To locate the pressure giving a mean nearest-neighbour distance of 2.229 Å (within 0.003 Å) for TaVS5 (I4mm), a series of PET-OMat-S calculations was run in UPET 0.3.1. The grid of settings comprised 0, 1, 2, 3 and 4 GPa only.

The initial setting was 4 GPa, giving 2.190 Å. Because pressure usually brings the atoms closer together, and the result up to that point was too low, 3 GPa was chosen next. It gave 2.203 Å. The straight line through the previous two runs crossed the target at about 1.0 GPa. At 1 GPa, the setting nearest to this, the value was 2.231 Å. With this result inside the tolerance, the search ended.